For Nb3Ag2TeS6 (Amm2), the biaxial strain in the (001) plane is varied until the strain normal to the plane comes within 0.2 % of -2.1 %, with each setting calculated in UPET 0.3.1 at the PET-OMAD-S level. Only the settings -3, -1.5, +1.5 and +3 % are available for runs.

A first calculation at +1.5 % yields -1.2 %. Because a crystal that is stretched in a plane usually gets thinner across it and the current value is too high, +3 % is chosen for the next run. It yields -2.2 %. The target is thereby met within the tolerance, so no further runs are made. If the results are interpolated, a value of exactly -2.1 % corresponds to a setting of about +2.85 %.